## Searching crystals of space group P3 for a target formation energy

We search 13 crystals of space group P3 for a formation energy of −0.5522 eV/atom within 0.1000 eV/atom, calculating each candidate separately with PBE in VASP.

Each candidate already has a mean nearest-neighbour distance from earlier calculations. The table collects these values.

| candidate | mean nearest-neighbour distance (Å) |
|---|---|
| RbKAl2Ge2O8 | 1.9428 |
| Si2GeSnTe8 | 2.5786 |
| Si5SnPbC5 | 2.0020 |
| HfSi2GeO8 | 1.6639 |
| Si2GeCO8 | 1.5324 |
| Si2GeSnSe8 | 2.3291 |
| LiMoP2O8 | 1.5890 |
| Si2GeSnS8 | 2.1683 |
| TiWCN | 2.0429 |
| ZrSiGe2O8 | 1.7180 |
| Ta3NbV2N6 | 2.0350 |
| LiAgI2O6 | 1.9220 |
| Si2GeSnO8 | 1.6911 |

For crystals of space group P3, earlier results link a larger mean nearest-neighbour distance to a higher formation energy in most cases, and the choice of the next candidate follows this trend.

Si2GeSnS8 comes first and gives a formation energy of −0.2422 eV/atom. That is too high, so the next candidate has a smaller mean nearest-neighbour distance: TiWCN, at 2.0429 Å. It gives −0.5530 eV/atom. That matches the target of −0.5522 eV/atom within the tolerance, and the search ends after two runs.